Searching among crystals of space group Fm-3m for a given effective electron mass

Among 15 crystals of space group Fm-3m, we look for one whose effective electron mass is 0.36 mₑ, to within 0.02 mₑ. Each candidate is calculated in turn with r2SCAN, using GPAW. For each candidate, the minimum direct gap is already known from previous calculations, and the table below gathers them.

```
candidate	minimum direct gap (eV)
Na2TeBr6	2.347
CaSiF6	8.307
LiTlCl3	1.652
Rb2KScF6	7.426
Na3ScF6	6.609
SrTi2PbO6	2.349
K3InF6	6.330
Sr2ZnWO6	3.522
Ba2MgTeO6	3.003
Tl2SiF6	5.301
LaTaPb2O6	2.048
Li3Bi	1.564
Sr2MgTeO6	3.578
Cs2SiF6	8.115
KYSn2O6	2.677
```

Within crystals of space group Fm-3m, earlier results show a larger minimum direct gap mostly paired with a larger effective electron mass, and this is what guides the choice here.

Starting with Li3Bi, we find an effective electron mass of 0.33 mₑ. Too low. Following the rule of thumb, we choose LiTlCl3, whose minimum direct gap of 1.652 eV is larger, and find 0.28 mₑ. With LiTlCl3 the value moved the wrong way. The minimum direct gap guides the search, but it does not decide everything, and we carry on. Since the value is too low, the next candidate is Na2TeBr6, with a larger minimum direct gap of 2.347 eV. Its result is 0.37 mₑ. With this, the crystal that matches the target of 0.36 mₑ has been found.